# Target lattice parameter b for Na3Y3Se5S (Cm): search over pressure

For Na3Y3Se5S (Cm), the pressure giving a lattice parameter b of 12.38 Å within 0.02 Å is located by calculations with CHGNet 0.3.0 in the chgnet package. Runs can be performed at 0, 1, 2 and 4 GPa, and at no other setting.

The search starts at 4 GPa, with a result of 12.06 Å. It is known that pressure usually shortens the lattice parameters. As the value was too low, the search moved to 1 GPa, and the result was 12.27 Å.

A linear estimate based on the last two runs points to about -0.6 GPa, and the nearest available setting, 0 GPa, yields 12.37 Å. This lies within the tolerance of the target value, and the search ends here.